## A crystal with the wanted minimum direct gap among crystals that contain gallium

Using r2SCAN in VASP, we calculate the minimum direct gap of 13 crystals that contain gallium one by one until one reaches 0.961 eV within 0.080 eV.

Earlier calculations give the following mean nearest-neighbour distance for the candidates:

```
candidate            mean nearest-neighbour distance (Å)
ScGaCu2O4 (Imm2)                                    1.89
GaIn4BN6 (P3)                                       1.87
AlGa3Sb4 (Cm)                                       2.66
GaIn3Te2Se2 (C2)                                    2.71
Al2Ga2InN5 (Cm)                                     1.92
ScGa2N3 (P3m1)                                      1.97
Ga4SeS3 (Pm)                                        2.34
AlGa2As2N (I-4m2)                                   2.25
GaInCu2O4 (Imm2)                                    1.90
AlGaSbAs (Cm)                                       2.51
Sc3Al3Ga2P8 (Cmm2)                                  2.41
SrGaSnH (P3m1)                                      2.18
Ga3AgAs2Te2 (P-4m2)                                 2.55
```

The choice is guided by earlier results for crystals that contain gallium: there, a larger mean nearest-neighbour distance mostly means a smaller minimum direct gap.

1. The first calculation, for AlGa2As2N, gives 0.366 eV.
2. The value falls short, so we choose a smaller mean nearest-neighbour distance. ScGa2N3, with 1.97 Å, gives 2.442 eV.
3. Linear estimate from the last two results: mean nearest-neighbour distance about 2.17 Å. Nearest remaining: SrGaSnH, with 2.18 Å, giving 0.889 eV.

This crystal fits the target within tolerance, so the search stops here.